Among 11 crystals with the rutile structure, the goal is a lattice parameter a of 5.10 Å, within 0.06 Å. Candidates are calculated individually with PBE using VASP 6.6.1.

The table below lists the mean atomic mass of each candidate, which is known in advance.

```
candidate  mean atomic mass (u)
NiF2                       32.2
MnO2                       29.0
CuO2                       31.8
ZrO2                       41.1
MgCl2                      31.7
Ag2B                       75.5
NbO2                       41.6
GeTe2                     109.3
MgF2                       20.8
WO2                        71.9
CeO2                       57.4
```

Earlier results show that, for crystals with the rutile structure, those with a higher mean atomic mass mostly have a larger lattice parameter a. The choice of candidates follows this.

Starting with NbO2, the calculated lattice parameter a is 4.96 Å. The value is below the target. A crystal with a higher mean atomic mass is needed, so I took WO2 (mean atomic mass of 71.9 u), and it gives 5.01 Å. Too low, so the next choice is Ag2B, whose mean atomic mass is higher at 75.5 u. The result is 5.09 Å. So this is the one, and the search ends after three runs.